The band gap of NaCl (rock salt) depends on the pressure. We seek the setting that gives 7.6 eV, within 0.1 eV, using calculations with HSE06 in VASP. It should be mentioned that the crystal structures had been relaxed with PBEsol before these values were calculated. Only the settings 0, 2, 4, 6 and 8 GPa may be used for runs. Intermediate values are not accessible.

At 0 GPa, the initial run gives 6.6 eV. The first run was placed at one end of the range of settings, and its result came out too low. Only settings on one side are left to try, so the search moves to 2 GPa, which gives 6.9 eV. A straight line through the last two runs reaches the target at about 6.7 GPa. The nearest available setting is 6 GPa, which gives 7.3 eV. A linear estimate from the last two results places the target near 9.0 GPa. We therefore run at 8 GPa, the nearest setting available, and obtain 7.5 eV. This lies within the tolerance of the target, and the search ends here after four runs.

We now collect the runs described above in a single table, keeping the order in which they were made.

```
pressure (GPa)  band gap (eV)
0                         6.6
2                         6.9
6                         7.3
8                         7.5
```